To find which of 10 crystals of space group P-6m2 reaches an elastic constant C13 of 158.67 GPa (within 6.00 GPa), candidates were run one by one with r2SCAN in the unnamed code. Known values of the volume per atom, from earlier calculations, are as follows.

```
candidate   volume per atom (Å³)
RbGe2AsBr2                28.323
Al2InCuO4                 10.818
TaNb2C3                   11.567
CuIr3                     13.731
RhRu3                     13.549
RbPb2AsBr2                33.739
RbSn2AsBr2                32.379
La3ScGe3                  28.947
ZrHfNb2N4                 11.202
HfNb2VN4                  10.374
```

For crystals of space group P-6m2, earlier results link a larger volume per atom to a lower elastic constant C13 in most cases. The choice of candidates follows that trend.

TaNb2C3 was calculated first and gives 134.35 GPa. That is too low, so a crystal with a smaller volume per atom is next: HfNb2VN4, with a volume per atom of 10.374 Å³. It gives 155.80 GPa. Target of 158.67 GPa met. This crystal is the one the search was after.